Among 10 crystals of space group R-3, one with a band gap of 1.564 eV, within 0.090 eV, is to be found. Candidates are calculated one at a time with vdW-DF-C09 in SIESTA.

Known formation energy of the candidates, from previous calculations:

| candidate | formation energy (eV/atom) |
|---|---|
| ScFeBi2O6 | -1.9398 |
| TiFeBi2O6 | -1.8948 |
| Li2TaNbO6 | -2.8779 |
| Ba2LaTaO6 | -3.5244 |
| BaSbO3 | -2.3332 |
| Li2NbSbO6 | -2.2584 |
| Li2SbPO6 | -1.8656 |
| Li2VSbO6 | -2.0894 |
| Na2NbSbO6 | -2.2490 |
| Ba2BiSbO6 | -2.3405 |

The choice was guided by earlier results for crystals of space group R-3: where the formation energy is higher, the band gap is mostly smaller.

First candidate: Li2TaNbO6. Result: 2.747 eV. To bring the result down, Ba2BiSbO6 is calculated next, with a higher formation energy of -2.3405 eV/atom. It gives 1.604 eV. The target of 1.564 eV is met by this crystal. The search is complete after two runs.